Finding the pressure that gives PbF4 (I4/mmm) a desired lattice parameter a

The question here is at which pressure the lattice parameter a of PbF4 (I4/mmm) reaches 4.30 Å, within 0.01 Å. Calculations with MACE-MPA-0+D3(BJ) in MACE are used to answer it. Calculations are available only at the following settings: 0, 2, 4 and 8 GPa.

The first run, at 8 GPa, gives 4.26 Å.

The value so far is too low. Since pressure usually shortens the lattice parameters, the next setting to try is 4 GPa, which gives 4.30 Å. The result lies within the tolerance of the target value, so no further runs are needed.